The aim is to find the strain along [110] under uniaxial stress at which the density of GaIn3P4 (P-43m) reaches 4.639 g/cm³, to within 0.004 g/cm³. The density is calculated with PBE+D3(BJ) in CP2K 2026.2. Calculations are available only at the following settings: -3.6, -2.4, -1.2 and 0 %.

The search begins at 0 %, which gives 4.583 g/cm³.

It is known that stretching a crystal usually lowers its density. With the current value too low, the next run therefore uses -2.4 % and returns 4.636 g/cm³.

The run at -2.4 % gives 4.636 g/cm³, which lies within the tolerance. The search ends here, after two runs.